## Screening crystals of the CsCl type by lattice parameter a

13 crystals of the CsCl type are candidates. Target lattice parameter a: 3.16 Å, within 0.02 Å. Each is calculated in turn with optB86b-vdW in VASP.

Candidates and their known mean atomic mass:

| candidate | mean atomic mass (u) |
|---|---|
| MnFe | 55.39 |
| TiRu | 74.47 |
| YZn | 77.14 |
| MgPd | 65.36 |
| YCu | 76.23 |
| TaRu | 141.01 |
| AlRu | 64.03 |
| TiCo | 53.40 |
| MnAl | 40.96 |
| LiCl | 21.20 |
| ScAg | 76.41 |
| ZrZn | 78.30 |
| AlCu | 45.26 |

Earlier results for crystals of the CsCl type show that those with a higher mean atomic mass mostly have a larger lattice parameter a. This guides the choice.

YCu first: 3.45 Å.

This is too high, so a crystal with a lower mean atomic mass is taken next: MnAl, whose mean atomic mass is 40.96 u. It gives 2.93 Å.

Linear estimate from the last two results: mean atomic mass about 56.56 u. Closest remaining is MnFe, at 55.39 u, giving 2.79 Å.

Contrary to the guide, MnFe is further off. Mean atomic mass alone does not set the result. Continuing. Since the result was too low, the search moved to MgPd, a crystal with a higher mean atomic mass of 65.36 u. Its value was 3.16 Å.

It is within tolerance, so this is the crystal sought.